# Search over strain along the line at right angles to a shortest lattice vector under uniaxial stress for a target electron affinity in ZrSnS4 (single layer)

The question was at which strain along the line at right angles to a shortest lattice vector under uniaxial stress the electron affinity of ZrSnS4 (single layer) reaches 6.475 eV, within 0.006 eV. We answered it with LDA calculations in GPAW 26.7.0. The possible settings were -1, 0, +1 and +2 %, and runs were restricted to these.

Starting at 0 %, we obtained 6.489 eV. Too high. With only one point the direction was unclear, so we ran a second calculation at +2 %, which gave 6.537 eV.

From a linear estimate through the last two runs, the target lay at about -0.6 %. We ran the nearest available setting, -1 %, and got 6.457 eV. Results for -1 % and 0 %, two neighbouring settings, enclosed the target of 6.475 eV. Both lay outside the tolerance, so the search stopped without a match. Of the two, 0 % was closer with 6.489 eV, and a linear estimate put the target at about -0.4 %.